### Tuning the minimum direct gap of SnSiO4 (Cmmm) by biaxial strain in the (010) plane

Goal: a minimum direct gap of 3.350 eV for SnSiO4 (Cmmm), within 0.050 eV, set by biaxial strain in the (010) plane. All runs are HSEsol calculations in VASP. Crystal structures were relaxed beforehand with PBEsol. Runs are possible only at -1.2, 0, +1.2 and +2.4 %.

Starting at 0 % gives 3.965 eV. The value is above target. To find the direction, the next run is at +1.2 %: 3.638 eV. A straight line through the last two runs reaches the target near +2.3 %. The nearest available setting, +2.4 %, gives 3.317 eV. That meets the target within the tolerance. The search stops here after three runs.